Which of 11 crystals of space group Cm has a Debye temperature of 417 K, within 10 K? This was determined by calculating the Debye temperature of one candidate at a time in SevenNet with SevenNet-0. From earlier calculations, mean nearest-neighbour distance is available for every candidate and is given in the table below.

```
candidate,mean nearest-neighbour distance (Å)
Mg2Zn3CdO6,2.0098
Al2In3BAs6,2.3997
Ga3InSb2AsP,2.5164
Y2SiGeO7,1.7964
TaVCdO6,1.8746
AlGa5Sb5P,2.5860
HfSiN2O,1.7722
Zn2Al3InO8,1.9313
Sc2SiGeO7,1.7637
FeNi3B4,1.9394
YAlInN3,2.0382
```

Among crystals of space group Cm, Debye temperature mostly falls as mean nearest-neighbour distance rises according to earlier results. This trend was used to pick the next candidate.

A first calculation for HfSiN2O yields 433 K.

The value is too high. A candidate with a larger mean nearest-neighbour distance, Y2SiGeO7 at 1.7964 Å, was calculated next and yields 475 K.

The result for Y2SiGeO7 moved away from the target, against the rule of thumb, so mean nearest-neighbour distance is evidently not all that matters. The search is continued. To bring the result down, Zn2Al3InO8 was tried, having a larger mean nearest-neighbour distance of 1.9313 Å. It gives 535 K.

Against expectation from mean nearest-neighbour distance, the result for Zn2Al3InO8 is further off. Thus mean nearest-neighbour distance is not all that counts, and the search proceeds. As the result is above the target, YAlInN3 was chosen next for its larger mean nearest-neighbour distance (2.0382 Å). This gives 420 K.

With the target of 417 K matched within tolerance, the search ends at this crystal after four runs.